A search was made for the strain along [100] under uniaxial stress that brought the volume per atom of Hf2GeSnO8 (Immm) to 11.550 Å³, within 0.010 Å³, using calculations with PBEsol in VASP 6.6.1. Runs were possible only at the following settings: -2.4, -1.2, 0, +1.2 and +2.4 %.

The initial setting was 0 %, for which 11.597 Å³ was obtained. The current value was too high, and because stretching a crystal usually gives it more volume, the search turned to the side this implied. At -2.4 % the result was 11.498 Å³. From a linear estimate based on the last two runs, the target was expected at about -1.1 %. The next run, at -1.2 %, gave 11.549 Å³. The value was within the tolerance, so the search concluded after three runs.